### Finding the strain along [001] under uniaxial stress that gives InAgSe2 (I-42d) a chosen volume per atom

We want the strain along [001] under uniaxial stress at which InAgSe2 (I-42d) has a volume per atom of 28.050 Å³, with a tolerance of 0.005 Å³. Each run is an rSCAN calculation in VASP. The available settings are 0, +0.8, +1.6 and +2.4 %. Values between them cannot be run.

Starting at 0 %, the calculation gives 28.014 Å³. The next run uses +0.8 % and gives 28.048 Å³. This choice follows from two facts: the value so far is too low, and stretching a crystal usually gives it more volume. The value is close enough to the target of 28.050 Å³, so no further run is needed.